For BeSe (zinc blende), the thickness of a film with (110) faces is sought at which the mean nearest-neighbour distance equals 2.1989 Å to within 0.0040 Å. The mean nearest-neighbour distance is calculated with PET-OMat-S using UPET. Calculations could be carried out only at the following settings: 3.7, 9.2, 14.6 and 20.1 Å.

A first calculation was made at 20.1 Å. It gave 2.2192 Å.

Because the first run was made at the extreme setting and its result was too high, the search can proceed in one direction only. The run at 14.6 Å followed and gave 2.2108 Å.

The change was in the right direction but insufficient, so the setting was moved further, to 9.2 Å. It gave 2.1966 Å.

The result agrees with the target of 2.1989 Å within the tolerance, so no further runs are needed. The search took three runs.

For reference, all runs are collected in the following table in chronological order.

| thickness (Å) | mean nearest-neighbour distance (Å) |
|---|---|
| 20.1 | 2.2192 |
| 14.6 | 2.2108 |
| 9.2 | 2.1966 |